### Screening of crystals of space group P2/m for a target longitudinal speed of sound

Sought: a crystal, out of 12 crystals of space group P2/m, whose longitudinal speed of sound is within 0.20 km/s of 5.76 km/s. Method: PET-OMat-S. Program: UPET. One candidate per run.

The mean nearest-neighbour distance of each candidate, known from earlier calculations, is listed below.

| candidate | mean nearest-neighbour distance (Å) |
|---|---|
| Fe2CoPt | 2.6132 |
| FeNiPt2 | 2.6568 |
| In6CoCu2Ag3 | 2.7313 |
| HfTi2VN4 | 2.1377 |
| HfTi2TaN4 | 2.1723 |
| Y2ScInN4 | 2.3536 |
| TiWCN | 2.1301 |
| HfTi2NbN4 | 2.1628 |
| TiNb2N3 | 2.1665 |
| LuScBiP | 2.7978 |
| CoIr2RuSi8 | 2.3821 |
| Zr7HfN8 | 2.2811 |

Trend for crystals of space group P2/m from earlier results: larger mean nearest-neighbour distance, mostly lower longitudinal speed of sound. The search follows this trend.

1. Starting with HfTi2VN4 gives 7.58 km/s.
2. The result is too high. CoIr2RuSi8, with a larger mean nearest-neighbour distance of 2.3821 Å, follows and gives 5.67 km/s.

This crystal satisfies the tolerance for the target value 5.76 km/s, which ends the search after two runs.